We look for the pressure at which Li2Se (antifluorite) has a band gap of 2.675 eV (to within 0.007 eV), using PBEsol in Quantum ESPRESSO 7.5. Runs can be performed at 0, 1.5, 3 and 6 GPa, but not at any intermediate setting.

We start at 0 GPa, which gives 2.816 eV. A value that is too high at an end setting leaves only one direction open. Moving that way, we try 1.5 GPa next and find 2.778 eV. A straight line through the last two runs reaches the target at about 5.6 GPa. The nearest available setting, 6 GPa, gives 2.670 eV. This lies within the tolerance, which completes the search.